Which of 8 crystals that contain oxygen has a longitudinal speed of sound of 6.4 km/s, within 0.1 km/s? We calculate the longitudinal speed of sound one candidate at a time with rigid-ion Morse in LAMMPS. Earlier calculations provide the volume per atom for every candidate, as summarised below.

```
candidate            structure  volume per atom (Å³)
ZnAl2O4                 spinel                  9.32
ZrSiO4                   F-43m                 24.38
Al2O3                     R-3c                  8.34
BaGeO3        cubic perovskite                 12.01
Ba2Zr2Ti3O12               R-3                 13.26
TiO2                  I4_1/amd                 11.41
SrSnO3        cubic perovskite                 13.46
Si6GeSnO16                C2/m                  8.89
```

The choice of candidates was guided by earlier results for crystals that contain oxygen, in which a larger volume per atom mostly came with a lower longitudinal speed of sound. We begin with ZnAl2O4, which gives 8.6 km/s. This is too high, so a crystal with a larger volume per atom comes next: Ba2Zr2Ti3O12, whose volume per atom is 13.26 Å³. It gives 6.4 km/s. The search thus ends with this crystal as the one that was sought.